Question: at which biaxial strain in the (100) plane does the strain normal to the plane of TlCu2Se2 (I4/mmm) reach −0.95 %, within 0.20 %? We answer this with PET-MAD-S 1.6 calculations in UPET 0.3.1. Runs are only possible at -2.4, -1.2, +1.2 and +2.4 %.

The first run, at +2.4 %, gives −2.11 %. The search stands at a value that is too low. It is known that a crystal that is stretched in a plane usually gets thinner across it. Following that, the next setting is −1.2 %. It gives 1.10 %.

The last two runs suggest, by a straight line, a setting of about +1.1 %. The closest we can use is +1.2 %. It gives −1.05 %. That is within the tolerance of the target. The search ends here.